Here is the search for an effective hole mass of 0.405 mₑ, within 0.010 mₑ, among 10 crystals of space group P-4m2. The effective hole mass was calculated for one candidate at a time, with LAK in VASP 6.6.1.

From earlier calculations, the band gap of each candidate is as follows:

| candidate | band gap (eV) |
|---|---|
| Al2SbP | 1.246 |
| GaAlSb2 | 0.788 |
| Zn2TeSe | 1.687 |
| GaInP2 | 1.635 |
| B2PN | 1.131 |
| GaAlAs2 | 1.660 |
| GaInAsP | 1.021 |
| GaAlP2 | 2.297 |
| Zn2SeS | 2.443 |
| MgZnSe2 | 2.745 |

Among crystals of space group P-4m2, a larger band gap usually goes with a larger effective hole mass, at least in earlier results. That steered which candidates I picked. The search began with GaAlP2, giving 0.322 mₑ. With the result too low, I turned to MgZnSe2, which has a larger band gap (2.745 eV), and obtained 0.452 mₑ. Drawing a straight line through the two latest results gives about 2.583 eV for the band gap. Zn2SeS, at 2.443 eV, is the nearest of the remaining crystals, and its result was 0.412 mₑ. This crystal fits the target, so no further candidates needed checking.